Memo: biaxial strain in the (001) plane needed to reach a target volume per atom for AlRu (CsCl type)

Target: a volume per atom of 13.00 Å³ for AlRu (CsCl type), within 0.04 Å³. The setting varied is biaxial strain in the (001) plane, and the volume per atom is calculated with r2SCAN using GPAW 26.7.0. Only the following settings can be checked: -2.4, -1.2, 0, +1.2 and +2.4 %.

A first calculation at +1.2 % returns 13.52 Å³. Current result: too high. It is known that stretching a crystal usually gives it more volume. That points to 0 %, which gives 13.34 Å³.

From the last two points, a linear estimate places the target at about -2.3 %. The run at -2.4 %, the closest setting, returns 13.01 Å³. This lies within tolerance of the target of 13.00 Å³, and the search ends after three runs.